Among 13 crystals that contain aluminium, one with a formation energy of -0.28 eV/atom, to within 0.05 eV/atom, is sought. Each candidate is calculated in turn with LDA in CP2K 2026.2. For each candidate, the mean nearest-neighbour distance is known from earlier calculations:

| candidate | mean nearest-neighbour distance (Å) |
|---|---|
| ScAlGaN3 (Imm2) | 2.05 |
| Al4As3P (Pm-3m) | 2.58 |
| LaAlO3 (R-3c) | 2.00 |
| Al5GaAsP5 (Pmm2) | 2.35 |
| AlNi (P2_13) | 2.36 |
| Ga3AlAs4 (P3m1) | 2.43 |
| AlGaIn2Se6 (P-6m2) | 2.55 |
| Al4AsP3 (P-43m) | 2.37 |
| Al2Ga2GeSb2Te (C2) | 2.51 |
| Al5GaP4N2 (Cm) | 2.08 |
| Al2GaSb2P (P3m1) | 2.49 |
| AlPS4 (P222) | 2.08 |
| TiAl2B6 (R-3m) | 1.92 |

For crystals that contain aluminium, earlier results link the mean nearest-neighbour distance to the formation energy: where the mean nearest-neighbour distance is larger, the formation energy is mostly higher. The choice of candidates follows this.

The first candidate is ScAlGaN3, with a formation energy of -1.40 eV/atom.

With the value too low, the next candidate is Al5GaAsP5, with a larger mean nearest-neighbour distance (2.35 Å). It yields -0.57 eV/atom.

The last two results, joined by a straight line, point to a mean nearest-neighbour distance of about 2.45 Å. Ga3AlAs4, at 2.43 Å, is the closest left and gives -0.36 eV/atom.

By a straight line through the two latest results, the target lies near a mean nearest-neighbour distance of 2.46 Å. The nearest remaining candidate is Al2GaSb2P, with 2.49 Å, which gives -0.26 eV/atom.

This is the crystal that was looked for, and the search ends.